**Mg2Si (antifluorite): finding the right pressure for a target volume per atom**

So for Mg2Si (antifluorite), we're looking for the pressure where the volume per atom comes out at 19.426 Å³, within 0.090 Å³. The runs are r2SCAN, done in GPAW 26.7.0. Runs are possible at 0, 1.5, 3, 4.5 and 6 GPa. That's the full list.

Let's begin at 0 GPa. We get 21.220 Å³.

So far the value is too high. We know that pressure lowers the volume per atom. So the next setting is 1.5 GPa. It gives 20.707 Å³.

That step went the right way, but not far enough. So we go further, to 3 GPa. We get 20.251 Å³.

The straight line through the last two results reaches the target near 5.7 GPa. So next is 6 GPa, the closest we have. That gives 19.461 Å³.

That is inside the tolerance. We end the search after four runs.

Here are all the runs, in the order we made them.

| pressure (GPa) | volume per atom (Å³) |
|---|---|
| 0 | 21.220 |
| 1.5 | 20.707 |
| 3 | 20.251 |
| 6 | 19.461 |